**Finding the strain along [001] under uniaxial stress that gives Ti4CN3 (P4/mmm) a set transverse strain**

We want the strain along [001] under uniaxial stress at which the transverse strain of Ti4CN3 (P4/mmm) reaches −0.156 %, within 0.030 %. PET-OMAD-S calculations in UPET 0.3.1 answer this. We restrict the search to the settings we can compute, which are -2, -1, +1 and +2 %.

The search starts at −2 %, with a result of 0.358 %.
Here a crystal that is stretched in one direction usually shrinks across it. Our result is too high, so +1 % is the sensible next step. It yields −0.168 %.
The result is within the tolerance, so no further run is needed.